# Searching among crystals that contain tin for a prescribed effective hole mass

Which of 11 crystals that contain tin has an effective hole mass of 4.7 mₑ, within 0.1 mₑ? Calculations with r2SCAN in GPAW answer this, one candidate at a time. The table below gives the minimum direct gap of every candidate, taken from earlier calculations.

| candidate | structure | minimum direct gap (eV) |
|---|---|---|
| HfSnO3 | cubic perovskite | 2.13 |
| KSnAs | P6_3mc | 0.72 |
| Si3Sn3N8 | R3 | 2.01 |
| ZnSnN2 | Pna2_1 | 0.55 |
| GeSn3O8 | Pmmm | 1.53 |
| Ge2SnO6 | C2 | 3.46 |
| ZrSnPb2O6 | Cm | 3.02 |
| TiSnO3 | Amm2 | 2.09 |
| CsSnI3 | cubic perovskite | 0.49 |
| TiSn3Se4S4 | Cm | 0.46 |
| Si5Ge3Sn2 | Cm | 0.56 |

Among crystals that contain tin, a larger minimum direct gap has mostly gone together with a larger effective hole mass in earlier results. The search makes use of this tendency. A first calculation, for TiSn3Se4S4, gives 0.8 mₑ. Being too low, this points towards a larger minimum direct gap. The candidate Ge2SnO6, with a minimum direct gap of 3.46 eV, gives 4.7 mₑ. This is the crystal that was sought, and the search ends here.